### Finding the strain along [0001] under uniaxial stress that gives Si4SnC5 (P3m1) a chosen band gap

For Si4SnC5 (P3m1), we search for the strain along [0001] under uniaxial stress that brings the band gap to 1.665 eV, allowing a deviation of 0.020 eV. All runs use HSE06@PBE in GPAW. The crystal structures used here had been relaxed beforehand with PBEsol. Only the following settings are available for runs: -2, -1, 0, +1 and +2 %.

At 0 %, the starting point, the result is 1.836 eV.

The value is above the target. With only one run we do not yet know the direction, so we try +2 % and obtain 1.666 eV. That is within the tolerance, and the search is complete.